The aim is to identify which of 10 crystals of the CdI2 type has a basal-plane Drude plasma energy of 9.865 eV, within 0.200 eV. The basal-plane Drude plasma energy is calculated for one candidate at a time, using rev-vdW-DF2 in VASP. Earlier calculations provide the volume per atom for every candidate, as summarised in the following table.

```
candidate  volume per atom (Å³)
PdTe2                     24.70
CoTe2                     22.43
NiTe2                     22.65
IrRu2                     13.83
PtTe2                     25.09
PtRu2                     14.18
PdS2                      17.14
HfTe2                     29.77
RhTe2                     24.15
PdSe2                     19.88
```

Earlier results for crystals of the CdI2 type show that those with a larger volume per atom mostly have a lower basal-plane Drude plasma energy. This relation is used to guide the choice of candidates. For PdS2, the first crystal considered, the calculation gives 3.543 eV. As the result is too low, a candidate with a smaller volume per atom is taken next. For IrRu2 (13.83 Å³), the calculation gives 9.777 eV. With this result the search is complete after two runs. The crystal matches 9.865 eV within the tolerance.